Take Cd4TeSeS2 (P3m1). Which strain along [0001] under uniaxial stress gives it a band gap of 0.454 eV, to within 0.008 eV? We'll find out by running r2SCAN in VASP 6.6.1. The choices are -3, -2, -1 and 0 %. Those are the only settings we can run.

The first run is at 0 %, and it gives 0.396 eV.

Too low at the extreme setting. So we can drop that end and look only the other way. −1 % is next. The result is 0.449 eV. Close enough to 0.454 eV. We can stop.